The aim is to find, among 8 crystals of space group Pm-3m, one whose shortest interatomic distance is 3.34 Å to within 0.04 Å. Each candidate is calculated in turn with PBE, using the unnamed code. The table below lists the mean atomic mass of each candidate, which is already known.

| candidate | mean atomic mass (u) |
|---|---|
| Pd | 106.42 |
| CaB6 | 14.99 |
| Mn3SiN | 41.38 |
| Mn3GeN | 50.29 |
| LaB6 | 29.11 |
| Mg3SiO | 23.40 |
| Fe4N | 47.48 |
| Cs3AuS | 125.55 |

Earlier results for crystals of space group Pm-3m show that those with a higher mean atomic mass mostly have a larger shortest interatomic distance, which helps choose where to look next.

We start with LaB6, which gives a shortest interatomic distance of 1.66 Å. That is too low, so a crystal with a higher mean atomic mass is next: Cs3AuS, whose mean atomic mass is 125.55 u. It gives 3.34 Å. We have our answer: Cs3AuS, with 3.34 Å. That took two runs.